Looking for the right ionisation energy among films with (11-20) faces

Which of these 12 films with (11-20) faces has an ionisation energy of 3.78 eV, within 0.10 eV? We find out by calculating ionisation energy for one candidate after another with r2SCAN in VASP.

Earlier calculations give us the band gap for each candidate, listed here:

```json
[
  {"candidate": "Al3As2P(11-20)", "crystal structure": "P3m1", "film": "4.0 Å", "band gap (eV)": 2.45},
  {"candidate": "YAlO3(11-20)", "crystal structure": "R-3c", "film": "5.3 Å", "band gap (eV)": 4.62},
  {"candidate": "ZnHgTeSe(11-20)", "crystal structure": "R3m", "film": "6.5 Å", "band gap (eV)": 1.29},
  {"candidate": "InAlN2(11-20)", "crystal structure": "R3m", "film": "6.6 Å", "band gap (eV)": 1.30},
  {"candidate": "K2PtC2(11-20)", "crystal structure": "P-3m1", "film": "10.4 Å", "band gap (eV)": 0.76},
  {"candidate": "Al2In2P3N(11-20)", "crystal structure": "P3m1", "film": "5.8 Å", "band gap (eV)": 1.33},
  {"candidate": "MgScGaO4(11-20)", "crystal structure": "R3m", "film": "4.9 Å", "band gap (eV)": 3.55},
  {"candidate": "HfSiC2(11-20)", "crystal structure": "R3m", "film": "9.9 Å", "band gap (eV)": 1.02},
  {"candidate": "CdPbSeS(11-20)", "crystal structure": "R3m", "film": "4.0 Å", "band gap (eV)": 2.12},
  {"candidate": "RbSrCO3F(11-20)", "crystal structure": "P-6m2", "film": "7.9 Å", "band gap (eV)": 4.19},
  {"candidate": "MgS(11-20)", "crystal structure": "wurtzite", "film": "14.1 Å", "band gap (eV)": 4.12},
  {"candidate": "SrCuAs(11-20)", "crystal structure": "P6_3/mmc", "film": "8.4 Å", "band gap (eV)": 0.78}
]
```

Here's a helpful pattern: among films with (11-20) faces, the band gap and the ionisation energy tend to rise together. A larger band gap mostly means a higher ionisation energy.

First up is RbSrCO3F(11-20): 5.49 eV. The value being too high, the search turns to Al3As2P(11-20), which has a smaller band gap (2.45 eV). Its calculated value is 6.07 eV. So Al3As2P(11-20) took us further from the target, even though band gap said otherwise. Band gap is only a rough guide, and the search continues. Since the result is above the target, we pick SrCuAs(11-20) with its smaller band gap of 0.78 eV. That gives 3.45 eV. From a straight line through the last two results, the target sits at about 0.99 eV in band gap. Nearest of the remaining candidates is HfSiC2(11-20) (1.02 eV), which gives 3.80 eV. This crystal fits, and the search ends after four runs.